At which biaxial strain in the (0001) plane does Al2O3 (R-3c) attain a band gap of 6.481 eV, within 0.020 eV? WC calculations in FLEUR address this. Geometry relaxation had been carried out with HSE06 before these calculations. The accessible settings are limited to -2.25, -1.5, -0.75 and 0 %.

At 0 %, the initial calculation yields 6.196 eV. Starting from the outermost setting produced a result that was too low. This leaves one side of the range, and −0.75 % is tried next, giving 6.354 eV. Next comes −1.5 %, the setting closest to the linear estimate of about −1.35 %. It gives 6.482 eV. Since this matches the target of 6.481 eV within the tolerance, no further runs are needed.

The table below collects every run reported here, ordered as carried out.

| strain (%) | band gap (eV) |
|---|---|
| 0 | 6.196 |
| −0.75 | 6.354 |
| −1.5 | 6.482 |